Selection of a crystal with a given electron affinity from a set of sheets that contain antimony

An electron affinity of 2.8 eV, within 0.1 eV, is sought among 13 sheets that contain antimony. For this purpose, the candidates are calculated individually with VASP at the r2SCAN+rVV10 level. All calculations were performed on structures previously relaxed with r2SCAN+D3(BJ). The following table lists the band gap of the candidates as determined in earlier calculations.

```
candidate                    form  band gap (eV)
SbAsO4               single layer          4.266
Sb4Te5Se             single layer          0.741
Sb6Te7Se2                2 layers          0.605
Bi2Sb2Te5Se              3 layers          0.485
Sb2Se3               single layer          0.771
Ge3Sb2O9             single layer          4.694
SbAsI6               single layer          2.273
AgSbP2Se6            single layer          1.615
Bi3SbTe6             single layer          1.124
Sb2S3                    3 layers          1.494
BiSb3Te2Se4          single layer          1.116
BiSbTeSe2    parallel, Se over Bi          1.005
BiSb5Te9                 2 layers          0.633
```

The choice of the next candidate was guided by earlier results for sheets that contain antimony, according to which the electron affinity mostly falls as the band gap rises.

The calculation for BiSbTeSe2, chosen as the first candidate, gives 4.7 eV. This result is too high, so a crystal with a larger band gap is taken next: SbAsO4, with a band gap of 4.266 eV. It gives 2.7 eV. The search ends with SbAsO4, for which 2.7 eV is obtained, meeting the target of 2.8 eV.